Locating a chosen Fermi velocity among crystals of the CdI2 type

We screen 11 crystals of the CdI2 type for a Fermi velocity of 3.556 ×10⁵ m/s, with a tolerance of 0.200 ×10⁵ m/s. Each calculation uses r2SCAN+rVV10 in VASP 6.6.1 and treats a single candidate. Structural relaxation preceded these calculations and used rev-vdW-DF2. Each candidate is listed with its known mean atomic mass.

```
candidate,mean atomic mass (u)
NiTe2,105
IrTe2,149
FeBr2,72
FeCl2,42
CoTe2,105
TiSe2,69
RhTe2,119
MoTe2,117
FeI2,103
CuBr2,74
WS2,83
```

Earlier results for crystals of the CdI2 type show that a higher mean atomic mass mostly goes with a higher Fermi velocity. This trend guides the choice of candidates.

The first candidate is NiTe2. Its Fermi velocity comes out as 6.037 ×10⁵ m/s. Since the value is above the target, we try TiSe2, with a lower mean atomic mass of 69 u. This gives 3.630 ×10⁵ m/s. This lies within the tolerance, so this crystal is the one looked for.